This search determines the pressure that gives Cs2TiCu2Se4 (P4_2/mcm) a change in volume per atom of -4.1 % within 0.2 %. Each run is a PBEsol calculation in GPAW. Results can be obtained for 0.5, 1, 1.5 and 2 GPa, and for no setting in between or beyond.

Starting at 1 GPa, the result is -2.8 %.
The result lies above the target. With only one run the trend is unknown, so 1.5 GPa is tried next and gives -4.0 %.
This run is within the tolerance. No further settings are tried.